The aim is a density of 16.601 g/cm³ for W2C (Pbcn), within 0.010 g/cm³, by changing the strain along [001] under uniaxial stress. Each setting was calculated with PET-OMat-S, using UPET 0.3.1. Since the calculations can only be done at -1.6, -0.8, 0, +0.8 and +1.6 %, the question really comes down to which of these settings gets closest.

A first run at +1.6 % gives 16.488 g/cm³. The current result is too low, and stretching a crystal usually lowers its density. Putting those two together, the next setting to try was 0 %. It gave 16.603 g/cm³. This is close enough to the target of 16.601 g/cm³, and the search ends after two runs.